## Volume per atom of GeS2 (I-42d) as a function of biaxial strain in the (110) plane

Target: a volume per atom of 22.880 Å³ for GeS2 (I-42d), within 0.020 Å³. Variable: biaxial strain in the (110) plane. Method: PBE+D3(BJ) in VASP. The set of possible settings is fixed. It consists of -1.5, -1, -0.5 and 0 %.

The first run is at 0 %. It gives 23.106 Å³.

Because stretching a crystal usually gives it more volume and the current value is too high, the next setting to try is -0.5 %. This yields 22.990 Å³.

By a linear estimate the target lies near -0.97 %. The nearest setting available is -1 %. Result: 22.879 Å³.

This lies within the tolerance. The search ends.